We want the mean nearest-neighbour distance of SiGeO4 (P-6m2) to come to 1.6078 Å, within 0.0010 Å, by changing the pressure. Calculations with LAK in VASP show when it does. Keep in mind that runs can be done at 0, 2, 4 and 8 GPa and nowhere in between.

A first run at 0 GPa gives 1.6346 Å. The current value is too high. Since pressure usually brings the atoms closer together, we choose 4 GPa, and the result is 1.6204 Å. Draw a straight line through the last two results: it hits the target near 7.5 GPa. The nearest setting we can use is 8 GPa, and it gives 1.6077 Å. That is close enough to the target of 1.6078 Å, and we are done after three runs.

For reference, the table gives every run in the order in which it was done.

| pressure (GPa) | mean nearest-neighbour distance (Å) |
|---|---|
| 0 | 1.6346 |
| 4 | 1.6204 |
| 8 | 1.6077 |